I go through 8 crystals that contain yttrium one by one, calculating the band gap with AM05 in SIESTA, until one is within 0.03 eV of 0.44 eV. The geometries come from an earlier relaxation with LDA. The mean atomic mass is already known for every candidate:

| candidate | structure | mean atomic mass (u) |
|---|---|---|
| YSc2N3 | P-3m1 | 36.81 |
| YSc2In2N5 | Imm2 | 47.85 |
| YSc2Ga2N5 | Imm2 | 38.83 |
| Y2Sc4AlInN8 | Fmmm | 38.22 |
| YSc2Al2N5 | Imm2 | 30.28 |
| YSc6AlN8 | Pm | 31.11 |
| Y2Ni2SiTe | R3m | 75.15 |
| YSc2InN4 | Pmmm | 43.71 |

I go by a trend from earlier results for crystals that contain yttrium: the ones with a higher mean atomic mass mostly also have a larger band gap.

I start with YSc2Ga2N5: 0.70 eV.

Too high. I switch to a lower mean atomic mass, choosing YSc2Al2N5 at 30.28 u: 0.33 eV.

Drawing a straight line through the last two points, I expect the target near a mean atomic mass of 32.82 u. I take YSc6AlN8 (31.11 u) and get 0.00 eV.

The result for YSc6AlN8 moved away from the target, against the rule of thumb, so mean atomic mass is not all that counts. I carry on. Since the value is too low, I pick Y2Sc4AlInN8, whose mean atomic mass is higher at 38.22 u. Result: 0.46 eV.

That is the one. I stop here.